### A crystal of specified minimum direct gap from crystals of space group Amm2

Which of 9 crystals of space group Amm2 has a minimum direct gap of 0.95 eV, within 0.08 eV? The minimum direct gap is calculated with r2SCAN+rVV10 in the unnamed code, one candidate at a time. All calculations use structures relaxed earlier with rVV10. The candidates, with their known mean atomic mass:

```
candidate,mean atomic mass (u)
AlBP2,24.9
Sn2SeS,87.1
Ge2SeS,64.1
Pb2SeS,131.4
Cd2SeS,84.0
AlB2N3,15.1
AlBN2,16.5
ScB2N3,18.1
AlBAs2,46.9
```

In earlier results for crystals of space group Amm2, the minimum direct gap is mostly smaller where the mean atomic mass is higher. Candidates are chosen accordingly. The search starts with Sn2SeS, whose minimum direct gap comes out as 0.77 eV. Too low. Next is Cd2SeS, whose mean atomic mass is lower at 84.0 u, giving 0.98 eV. With the result inside the tolerance of the target, this crystal is the one sought. The search took two runs.